### Crystals of space group I-4m2: selection by band gap

Among 9 crystals of space group I-4m2, a crystal is sought whose band gap equals 3.315 eV, within 0.100 eV. Each candidate is calculated in turn with HSE06 in VASP 6.6.1. The following table lists the mean nearest-neighbour distance of each candidate, known from earlier calculations.

\begin{tabular}{lr}
\hline
candidate & mean nearest-neighbour distance (Å) \\
\hline
Sc3Ga5N8 & 1.9866 \\
In2CuAsSe2 & 2.5377 \\
Al3As2P & 2.4186 \\
TaVBi2O8 & 1.8783 \\
TiSnO4 & 1.9794 \\
TiSiO4 & 1.7913 \\
In3As2P & 2.6040 \\
Be2Cd3Se4S & 2.4372 \\
KLiHgTe2 & 3.0547 \\
\hline
\end{tabular}

Earlier results for crystals of space group I-4m2 show that those with a larger mean nearest-neighbour distance mostly have a smaller band gap, and this guides the choice.

1. First in line is Be2Cd3Se4S. Its calculated band gap is 2.003 eV.
2. Because the last result is too low, Sc3Ga5N8 is chosen next for its smaller mean nearest-neighbour distance, 1.9866 Å. It yields 3.381 eV.

That crystal meets the target of 3.315 eV, and the search stops here.